We look for the thickness of a film with (0001) faces that brings the mean nearest-neighbour distance of TiNi3 (P6_3/mmc) to 2.5073 Å, within 0.0007 Å, calculating each setting with MEAM in LAMMPS. We can only run the calculations at 6.2, 10.3, 14.4 and 18.5 Å.

First setting: 6.2 Å. Result: 2.4965 Å. The value from the first run, made at the extreme setting, is too low. With only one direction left, we take 10.3 Å next. The result is 2.5055 Å. The step helped but was too small. A run further along, at 18.5 Å, gives 2.5098 Å. With 10.3 Å and 18.5 Å on either side of the target, we try 14.4 Å in between and get 2.5072 Å. The value lies within the tolerance of the target, so no further runs are needed.

The runs described above are summarized below in the order they were performed.

```
thickness (Å)  mean nearest-neighbour distance (Å)
6.2                                         2.4965
10.3                                        2.5055
18.5                                        2.5098
14.4                                        2.5072
```